## Volume per atom among crystals of space group Fm-3m that contain chlorine

The target is a volume per atom of 29.54 Å³, within 0.50 Å³. The candidates are 8 crystals of space group Fm-3m that contain chlorine. They are calculated one after the other with PBE in the unnamed code.

Already known for all candidates is the mean atomic mass, listed here:

| candidate | mean atomic mass (u) |
|---|---|
| Si3Cl | 30 |
| Na7Cl8 | 30 |
| CaPtCl6 | 56 |
| MgCl6 | 34 |
| Rb2InAgCl6 | 61 |
| RbK15Cl16 | 39 |
| Al3Cl | 29 |
| NaYCl6 | 41 |

Earlier results for crystals of space group Fm-3m that contain chlorine show that a higher mean atomic mass mostly goes with a larger volume per atom. This guides the choice among these candidates. The search begins with CaPtCl6. The result is 32.76 Å³. The result is above the target, so we pick a crystal with a lower mean atomic mass. This is NaYCl6, with 41 u. It yields 39.69 Å³. With NaYCl6, the value went the wrong way. The mean atomic mass alone does not decide the outcome. We go on. Since the result is too high, the next choice is Al3Cl, with a lower mean atomic mass of 29 u. The calculation gives 19.28 Å³. By a linear estimate, the target corresponds to a mean atomic mass of about 35 u. Among those left, MgCl6 (34 u) is closest. The calculation gives 29.62 Å³. This crystal meets the target. No further candidates are needed.